The aim is to find the pressure at which K2TiCoO4 (Pmm2) has a mean nearest-neighbour distance of 2.0487 Å, to within 0.0020 Å. The runs use PBEsol in VASP. We can only run the calculations at 0, 4, 8 and 12 GPa.

The search opens with a run at 0 GPa, which gives 2.0661 Å. So far the result is too high. We know that pressure usually brings the atoms closer together, so the next run uses 8 GPa. It gives 2.0420 Å. Following a straight line through the two latest results, the target should lie near 5.8 GPa. The run at 4 GPa, the nearest setting, gives 2.0533 Å. We end the search without a match. The neighbouring settings 4 GPa and 8 GPa bracket the target of 2.0487 Å, yet both miss the tolerance. 4 GPa comes closest, giving 2.0533 Å, and a linear estimate puts the target at about 5.6 GPa.